This search seeks the biaxial strain in the (010) plane for which WMoTe2SeS (Pmn2_1) has a band gap of 0.58 eV, with a tolerance of 0.01 eV. Each run is a PBE+D3(BJ) calculation performed in VASP. Calculations are available only at the following settings: 0, +1.2, +2.4 and +3.6 %.

Starting at 0 %, one obtains 0.60 eV. The initial calculation was made at an extreme setting and produced a value above the target. This leaves only settings on one side, and the search proceeds to +2.4 %, for which the result is 0.45 eV.

Between 0 % and +2.4 % the target must be crossed. The next calculation is accordingly placed at +1.2 % and gives 0.58 eV. This is within the tolerance around the target, and no further runs are needed. The search required three runs in total.